Finding the biaxial strain in the (0001) plane that gives B2PN (P3m1) a target volume per atom

At which biaxial strain in the (0001) plane does the volume per atom of B2PN (P3m1) reach 8.69 Å³, within 0.02 Å³? We answer this with PET-OMat-S calculations in UPET. Only -1.5, -0.75, 0, +0.75 and +1.5 % can be chosen as settings for a run.

We start at 0 % and obtain 8.80 Å³. At this point the value is too high. Recall that stretching a crystal usually gives it more volume. Following this, we move to -0.75 %, which gives 8.69 Å³. This matches the target of 8.69 Å³ within the tolerance, so the search stops after two runs.